Finding the share of Sr replaced by Ba that gives Sr2SnO4 (Cmce) a chosen lattice parameter a

This search uses SevenNet-l3i5 in SevenNet 0.13.0 to find the share of Sr replaced by Ba at which Sr2SnO4 (Cmce) reaches a lattice parameter a of 5.94 Å within 0.01 Å. The calculations can only be run at the following settings: 0, 25, 50, 75 and 100 %.

The first run, at 100 %, gives 5.97 Å. With the starting setting at one extreme and its result too high, the remaining options all lay in one direction. Following that direction, 50 % was run next and gave 5.90 Å. Assuming the result changes linearly through the last two runs, the target lies at about 79 %. Using the nearest possible setting, 75 %, we obtain 5.94 Å. The value is within the tolerance, which completes the search after three runs.